We search 14 films that contain platinum for one with a maximum atomic spin moment of 0.997 μB, within 0.090 μB. Each candidate is calculated separately with LDA in FLEUR. All crystal structures had been relaxed with PBEsol before these calculations.

We already have the density of states near the Fermi level of every candidate from earlier calculations. The table shows them.

| candidate | crystal structure | film | DOS within 0.2 eV of the Fermi level (states/eV per atom) |
|---|---|---|---|
| CrPtSb2(10-10) | – | 7 Å, Sb at the surface | 0.528 |
| NiPt2(0001) | CdI2 type | 6.5 Å | 1.628 |
| CrPtBiSb(10-10) | – | 7 Å, Bi at the surface | 0.559 |
| AlCo2Pt(100) | I4/mmm | 9.1 Å | 1.266 |
| Fe3Pt(111) | Cu3Au type | 10.6 Å | 1.432 |
| CoPt2Mo(110) | – | 8 Å, Mo at the surface | 1.073 |
| Ni4AuPt(110) | – | 8 Å, Au at the surface | 1.691 |
| Fe2PdPt(110) | Pmmm | 8.7 Å | 0.974 |
| Ni2CuPt(110) | – | 8 Å, Cu at the surface | 1.592 |
| NiPdPt3(100) | – | 8 Å, Ni at the surface | 1.875 |
| NiPt(110) | – | 8 Å, Pt at the surface | 1.769 |
| MnFePt2(110) | – | 8 Å, Mn at the surface | 0.993 |
| Fe3NiPt(001) | – | 13 Å, Pt at the surface | 1.161 |
| FePt(110) | P4/mmm | 11.4 Å | 0.931 |

In films that contain platinum, a smaller maximum atomic spin moment mostly goes with a higher density of states near the Fermi level, according to earlier results. This guides the search.

We start with NiPt(110), which gives 0.665 μB. This is too low, so we pick a crystal with a lower density of states near the Fermi level: NiPt2(0001), at 1.628 states/eV per atom. It gives 0.966 μB. This crystal is the one we were looking for.